### A scan over the biaxial strain in the (100) plane to reach a wanted mean nearest-neighbour distance for HfTiN2 (C2/m)

For HfTiN2 (C2/m), we look for the biaxial strain in the (100) plane at which the mean nearest-neighbour distance comes to 2.166 Å within 0.001 Å. All runs use MACE-MPA-0 and are done in MACE 0.3.16. Runs can be done at 0, +1.5, +3 and +4.5 %, but not at any setting in between or beyond.

The first run, at 0 %, gives 2.162 Å.

The current result is too low. Given that stretching a crystal usually moves its atoms apart, the setting +1.5 % is the sensible next step, and it yields 2.166 Å.

That is close enough to the target of 2.166 Å, so the search ends after two runs.